The question now is which of 11 crystals of space group P4/mmm that contain rhodium has an elastic constant C44 of 117.6 GPa, to within 3.0 GPa. I calculate the elastic constant C44 with MACE-MPA-0 in MACE 0.3.16, one candidate at a time.

Here is the volume per atom of each candidate, as found in earlier calculations.

```
candidate   volume per atom (Å³)
Ti2CuRh                    14.70
AgRh3                      15.04
Al4CuRh                    16.61
GaRh5P                     14.23
Al4CoRh                    15.75
Al6RhIr5                   13.61
Co2RhMo                    12.70
TiAl2Rh                    14.85
Hf2VRh                     17.70
Fe2PdRh                    13.81
Al4CoPtRh2                 13.34
```

Among crystals of space group P4/mmm that contain rhodium, a larger volume per atom has mostly gone with a lower elastic constant C44 in earlier results, so I let that steer the search. Starting with Al4CoRh, I get 57.4 GPa. The result is too low. The next candidate should have a smaller volume per atom, so I take Al4CoPtRh2, with 13.34 Å³, and obtain 96.7 GPa. That is too low, so I turn to a crystal with a smaller volume per atom: Co2RhMo, at 12.70 Å³. It gives 165.7 GPa. This is where the search ends without a match. The rule and the results both point to a volume per atom between 12.70 Å³ and 13.34 Å³, and no untried candidate has one there. The nearest result belongs to Al4CoPtRh2, at 96.7 GPa.